The question for ZnO (rock salt) is at which share of O replaced by S its mean nearest-neighbour distance reaches 2.347 Å, within 0.030 Å. We are answering it with PBEsol calculations in VASP. The available settings are 0, 25, 50, 75 and 100 %, and nothing in between can be run.

First up is the run at 75 %, which gives 2.433 Å. That is too high, and one run doesn't tell us which way to go, so we tried 100 % next. It gives 2.511 Å.

A linear estimate from the last two runs points to about 47 %. The nearest available setting is 50 %, and it gives 2.297 Å. We have run out of settings to try. 50 % and 75 % sit next to each other and their results straddle 2.347 Å, but neither is close enough. The better of the two is 50 %, giving 2.297 Å. A linear estimate places the target near 59 %.